Tuning the mean nearest-neighbour distance of GaCuSeS (Cc) by pressure

Goal: a mean nearest-neighbour distance of 2.2372 Å (within 0.0030 Å) for GaCuSeS (Cc), reached by changing the pressure. Calculations were done with PET-OMat-S+D3(BJ) in UPET 0.3.1. Calculations could be set up at 0, 2, 4 and 8 GPa and at no other settings.

Starting at 0 GPa, we obtained 2.3081 Å. Because pressure usually brings the atoms closer together and the last result was too high, the next setting followed directly: 2 GPa. Its run gave 2.2883 Å. The last two runs, joined by a straight line, pointed to about 7.2 GPa. The next run was at 8 GPa, the nearest available setting, and gave 2.2392 Å. That result met the target of 2.2372 Å, and no further runs were made.